Among 11 crystals of three elements, I'm looking for one whose band gap comes to 4.134 eV, within 0.100 eV. Method: HSE06@PBE in GPAW, one candidate per run. The geometries used here were relaxed with r2SCAN first.

The candidates, with their mean atomic mass, which is known already:

<table>
<tr><th>candidate</th><th>structure</th><th>mean atomic mass (u)</th></tr>
<tr><td>AlGa2P3</td><td>I-4m2</td><td>43.2</td></tr>
<tr><td>Si3Ge3N8</td><td>P-6</td><td>29.6</td></tr>
<tr><td>Al5GaSb6</td><td>Pmm2</td><td>77.9</td></tr>
<tr><td>Ru2SiGe</td><td>P2_1</td><td>75.7</td></tr>
<tr><td>W3MoO12</td><td>Pmmm</td><td>52.5</td></tr>
<tr><td>TaNbO5</td><td>I4mm</td><td>50.6</td></tr>
<tr><td>SnSiO4</td><td>P-42_1m</td><td>35.1</td></tr>
<tr><td>Ge2SeS</td><td>P4/nmm</td><td>64.1</td></tr>
<tr><td>Si3Sn3N8</td><td>R3</td><td>39.5</td></tr>
<tr><td>Ge3SnO8</td><td>P2/m</td><td>38.7</td></tr>
<tr><td>K3BrO</td><td>Pm-3m</td><td>42.6</td></tr>
</table>

For crystals of three elements, previous results show the band gap is mostly smaller where the mean atomic mass is higher. We use this to pick the next candidate.

1. Starting with Ge3SnO8, the calculated band gap is 3.107 eV.
2. Too low. Going to a lower mean atomic mass, I picked Si3Ge3N8 (29.6 u), which gives 4.791 eV.
3. A linear estimate from the two most recent results suggests a mean atomic mass of approximately 33.2 u. The nearest remaining candidate is SnSiO4, with 35.1 u, which yields 4.020 eV.

Nothing found after three runs. The goal was 4.134 eV, and the results point to a mean atomic mass somewhere between 29.6 u and 35.1 u. No candidate left to try sits in that range. The nearest value came from SnSiO4, with 4.020 eV.